We look for a crystal among 10 crystals of three elements whose minimum direct gap is 9.16 eV, within 0.20 eV. The minimum direct gap is calculated with PBEsol0, using the unnamed code, for one candidate after the other. Note the two steps: the structures were relaxed with r2SCAN, and the properties were calculated afterwards with a different method.

We already have the mean atomic mass for all candidates, as listed below.

\begin{tabular}{lr}
\hline
candidate & mean atomic mass (u) \\
\hline
ScAsO4 (I-4) & 30.65 \\
SnPbO3 (Cmcm) & 74.78 \\
La5YO9 (Cm) & 61.83 \\
ZrTiSe4 (Pmmn) & 75.83 \\
ScBiO4 (I-4) & 52.99 \\
CaSO4 (Cmcm) & 22.69 \\
GaInN2 (Pmn2\_1) & 53.14 \\
LuNbO4 (P-4m2) & 55.31 \\
HfSnO4 (Pmma) & 60.20 \\
SrTiO3 (cubic perovskite) & 36.70 \\
\hline
\end{tabular}

Among crystals of three elements, earlier results suggest that the minimum direct gap is mostly smaller when the mean atomic mass is higher. The search makes use of this trend.

For GaInN2, the first candidate, the calculated minimum direct gap is 2.03 eV. That is too low. Moving to a lower mean atomic mass, we take CaSO4, whose mean atomic mass is 22.69 u. Its result is 9.24 eV. This crystal is the one we were looking for, so the search ends after two runs.